Among 16 crystals that contain selenium, which one reaches a maximum zone-centre phonon frequency without LO shift of 240.62 cm⁻¹, within 10.00 cm⁻¹? Calculations with LDA in SIESTA 5.4.2 go through them one at a time.

The table below gives the known mean atomic mass of each candidate.

```json
[
  {"candidate": "TaSnSe4 (P2/m)", "mean atomic mass (u)": 102.59},
  {"candidate": "InSe (P6_3/mmc)", "mean atomic mass (u)": 96.90},
  {"candidate": "InAuSe2 (P-4m2)", "mean atomic mass (u)": 117.43},
  {"candidate": "KGaSeO (Pmm2)", "mean atomic mass (u)": 50.95},
  {"candidate": "ZnCd3Se4 (Cm)", "mean atomic mass (u)": 89.81},
  {"candidate": "MgZnSe2 (R-3m)", "mean atomic mass (u)": 61.91},
  {"candidate": "In4Te2SeS (P3m1)", "mean atomic mass (u)": 103.19},
  {"candidate": "GaInTeSe (P-6m2)", "mean atomic mass (u)": 97.78},
  {"candidate": "MoSe2 (R3m)", "mean atomic mass (u)": 84.63},
  {"candidate": "VSe2 (CdI2 type)", "mean atomic mass (u)": 69.63},
  {"candidate": "InCuSe2 (I-42d)", "mean atomic mass (u)": 84.08},
  {"candidate": "MoSeO6 (P4/mmm)", "mean atomic mass (u)": 33.86},
  {"candidate": "ZnCd3Se4 (Pm)", "mean atomic mass (u)": 89.81},
  {"candidate": "Mo2SeS3 (P3m1)", "mean atomic mass (u)": 61.18},
  {"candidate": "ZrHfSe2S2 (Pm)", "mean atomic mass (u)": 81.96},
  {"candidate": "Au2SeO2 (I4/mmm)", "mean atomic mass (u)": 100.98}
]
```

The choice is guided by a trend seen earlier for crystals that contain selenium: those with a higher mean atomic mass tend to have a lower maximum zone-centre phonon frequency without LO shift.

The first candidate is MoSeO6, with a maximum zone-centre phonon frequency without LO shift of 736.76 cm⁻¹. Too high, so the next pick has a higher mean atomic mass. That is InAuSe2, at 117.43 u, and it comes out at 201.21 cm⁻¹. A linear estimate from the last two results points to a mean atomic mass of about 111.28 u. The closest remaining candidate is In4Te2SeS (103.19 u), which gives 241.52 cm⁻¹. This is the crystal we were looking for, found after three runs.